Searching crystals that contain scandium for one with a wanted minimum direct gap

I looked for a crystal with a minimum direct gap of 3.67 eV, within 0.10 eV, among 13 crystals that contain scandium, working through them one at a time with PBE in the unnamed code. The following table gives the formation energy of all the candidates, as found in earlier calculations.

```
candidate          formation energy (eV/atom)
ScGaIn2O6 (P-6m2)                      -2.078
YScAlN3 (Imm2)                         -1.387
ScInO3 (R3c)                           -2.496
Sc2CO (R3m)                            -1.574
Sc2AlInO6 (R3)                         -2.830
Sc2Al3BN6 (P3m1)                       -1.136
LuScSi2O7 (C2)                         -3.168
Sc3InO6 (R-3)                          -2.998
Sc2Ge2Te5 (Cm)                         -0.681
ScTaO4 (Cmc2_1)                        -3.064
LaSc2AlO6 (R3)                         -3.253
MgSc2PbO6 (P-6m2)                      -2.349
ScZnTlO4 (R3m)                         -1.836
```

The choice was guided by earlier results for crystals that contain scandium, where those with a higher formation energy mostly have a smaller minimum direct gap.

To begin with I took Sc2Al3BN6, which gave 2.49 eV.

Since the result was below the target, I moved to ScZnTlO4, with a lower formation energy of -1.836 eV/atom, and got 1.02 eV.

ScZnTlO4 did not behave as the rule of thumb suggested and moved the result away from the target. Evidently the formation energy is not the whole story, and I kept going. Being too low, the result pointed to a crystal with a lower formation energy. That was LaSc2AlO6, at -3.253 eV/atom, with a result of 4.31 eV.

On a straight line through the previous two points the target falls at a formation energy of about -2.977 eV/atom. Taking the nearest candidate left, Sc3InO6 (-2.998 eV/atom), gave 3.89 eV.

The last two results, joined by a straight line, point to a formation energy of about -2.864 eV/atom. Among the remaining crystals Sc2AlInO6 is closest, with -2.830 eV/atom, and it gave 3.67 eV.

That makes this crystal the one being looked for, and the search stops here.